This search goes through 11 crystals that contain cobalt to find one with a longitudinal speed of sound of 6.6 km/s within 0.1 km/s. Candidates are calculated one by one using SevenNet-l3i5 in SevenNet. We start from the mean nearest-neighbour distance of each candidate, which earlier calculations provide. The table shows the values.

```
candidate      structure  mean nearest-neighbour distance (Å)
Li4VMnCo2P4        I-42m                               2.3837
CoAgBi4           P2_1/c                               2.6593
ZrHfCo2Ni2Si4       C2/m                               2.3742
FeCoNiPd            P2/m                               2.5753
Co5B2               C2/c                               2.0156
Fe2CoPt             Pmmm                               2.4876
Co4N               Pm-3m                               2.0174
Fe3Co4Ni           P-6m2                               2.4908
EuAl9CoPd          P-6m2                               2.5539
Mg11Co2            I-43m                               2.7922
Co3Ni5              P2/m                               2.4617
```

For crystals that contain cobalt, earlier results suggest that the mean nearest-neighbour distance and the longitudinal speed of sound move in opposite directions: a larger mean nearest-neighbour distance mostly means a lower longitudinal speed of sound. The choice of candidate follows this rule. First we calculate Co4N and get 5.8 km/s. To bring the result up, we choose Co5B2, whose mean nearest-neighbour distance of 2.0156 Å is smaller. Its result is 6.6 km/s. This crystal meets the target of 6.6 km/s within the tolerance, so we stop after two runs.